We search 10 films that contain tellurium for one with a band gap of 0.480 eV within 0.060 eV, calculating band gap with PBEsol in Quantum ESPRESSO for one candidate at a time.

Previously calculated mean nearest-neighbour distances for all candidates are as follows.

```json
[
  {"candidate": "Pb2TeSe(100)", "crystal structure": "C2/m", "film": "21.7 Å", "mean nearest-neighbour distance (Å)": 3.022},
  {"candidate": "LaTe(001)", "crystal structure": "rock salt", "film": "12.8 Å", "mean nearest-neighbour distance (Å)": 3.154},
  {"candidate": "BeTe(110)", "crystal structure": "zinc blende", "film": "5.9 Å", "mean nearest-neighbour distance (Å)": 2.382},
  {"candidate": "Hg2TeS(11-20)", "crystal structure": "R3m", "film": "4.4 Å", "mean nearest-neighbour distance (Å)": 2.545},
  {"candidate": "Zn2TeSe(11-20)", "crystal structure": "P3m1", "film": "10.3 Å", "mean nearest-neighbour distance (Å)": 2.454},
  {"candidate": "Pb5TeSe2S2(100)", "crystal structure": "I4mm", "film": "6.5 Å", "mean nearest-neighbour distance (Å)": 2.738},
  {"candidate": "CdTe(11-20)", "crystal structure": "wurtzite", "film": "6.9 Å", "mean nearest-neighbour distance (Å)": 2.768},
  {"candidate": "ZnCdTe2(11-20)", "crystal structure": "P3m1", "film": "6.6 Å", "mean nearest-neighbour distance (Å)": 2.640},
  {"candidate": "Pb6Te5Se(10-10)", "crystal structure": "P-3m1", "film": "3.9 Å", "mean nearest-neighbour distance (Å)": 2.931},
  {"candidate": "Cd5TeSeS3(11-20)", "crystal structure": "R3m", "film": "6.4 Å", "mean nearest-neighbour distance (Å)": 2.532}
]
```

Earlier results for films that contain tellurium show that a larger mean nearest-neighbour distance mostly accompanies a smaller band gap. This trend guides the choice of candidates. Initial candidate: ZnCdTe2(11-20), with 1.921 eV. This is above the target, so the next candidate has a larger mean nearest-neighbour distance: LaTe(001), with a mean nearest-neighbour distance of 3.154 Å. It gives 0.000 eV. From a linear fit to the last two results, the target corresponds to a mean nearest-neighbour distance near 3.026 Å. Pb2TeSe(100), at 3.022 Å, is calculated next: 0.403 eV. Linear estimate: mean nearest-neighbour distance of about 2.997 Å. Among the remaining candidates, Pb6Te5Se(10-10) (2.931 Å) is nearest and yields 0.438 eV. With this result, the crystal matching the target of 0.480 eV is found.